For WP2 (Cmc2_1), the mean nearest-neighbour distance should be 2.277 Å, within 0.003 Å. Which biaxial strain in the (100) plane gives this? PBEsol calculations in the unnamed plane-wave code are used to find out. The choice of setting is limited to -2, -1, 0, +1 and +2 %.

The calculation at +2 % comes first. It gives 2.289 Å. So far the value is too high. Since stretching a crystal usually moves its atoms apart, we move to 0 %. The result is 2.265 Å.

From the last two runs, a straight line puts the target at about +1.0 %. The nearest setting is +1 %. There we get 2.277 Å. The value lies within the tolerance, so we stop.